We look for a crystal among 10 crystals of space group P-4m2 with a transverse speed of sound of 1.549 km/s. A deviation of up to 0.070 km/s is accepted. Each candidate is calculated separately with VASP at the PBEsol level. The volume per atom of every candidate is already known from earlier calculations. Here they are.

| candidate | volume per atom (Å³) |
|---|---|
| Si7Sn | 21.606 |
| AlBN2 | 8.062 |
| Li2Zn2AsP | 16.070 |
| ZrTiCo2As2 | 15.118 |
| Ti2NiPtGe2 | 16.010 |
| Ga3InP4 | 21.341 |
| AlGa3Sb4 | 28.766 |
| MgCd3Te4 | 34.005 |
| Zr3HfO8 | 11.020 |
| ZnBeTe2 | 24.941 |

The choice is guided by earlier results for crystals of space group P-4m2. They show that a larger volume per atom mostly comes with a lower transverse speed of sound.

The search begins with ZrTiCo2As2, which gives 3.529 km/s. This is too high. So we pick a crystal with a larger volume per atom: ZnBeTe2, at 24.941 Å³. It gives 2.357 km/s. A linear estimate from the last two points suggests a volume per atom near 31.713 Å³. The closest remaining crystal is MgCd3Te4, at 34.005 Å³. The result is 1.589 km/s. This crystal matches the target within the tolerance. The search is done.